Crystals of four elements: finding a crystal by its Young's modulus

Among 15 crystals of four elements, find one with a Young's modulus of 66.42 GPa to within 10.00 GPa. Each candidate needs its own PBEsol calculation in VASP.

Below is the mean nearest-neighbour distance for each candidate. These values come from earlier calculations.

| candidate | mean nearest-neighbour distance (Å) |
|---|---|
| K2HgSnTe4 (I-42m) | 3.00 |
| TiSiSn2O8 (P-1) | 1.87 |
| ZrTiCo2P2 (P-4m2) | 2.38 |
| GaB2SbP2 (P3m1) | 2.11 |
| Sc2GaIn3N6 (C2/m) | 2.22 |
| CsRbICl (P4mm) | 3.38 |
| KNi2Sb2P2 (Immm) | 2.45 |
| MgHgTeSe (P3m1) | 2.65 |
| HfNbMo2N4 (P3m1) | 2.16 |
| TaCu3SeS3 (R3m) | 2.33 |
| CsRbIBr (I4/mmm) | 3.69 |
| Al2Ga2InP5 (Imm2) | 2.38 |
| GaAu2BiO4 (P-3m1) | 2.07 |
| ScAl2InN4 (P-42m) | 1.97 |
| MgHg2Te2S (P3m1) | 2.64 |

Earlier results for crystals of four elements show a pattern. Those with a larger mean nearest-neighbour distance mostly have a lower Young's modulus. This guides our choice. Start with ScAl2InN4. The calculated Young's modulus is 182.22 GPa. Too high. The next candidate should have a larger mean nearest-neighbour distance. We take KNi2Sb2P2 (2.45 Å), which gives 65.86 GPa. So this crystal is the one sought. We stop here.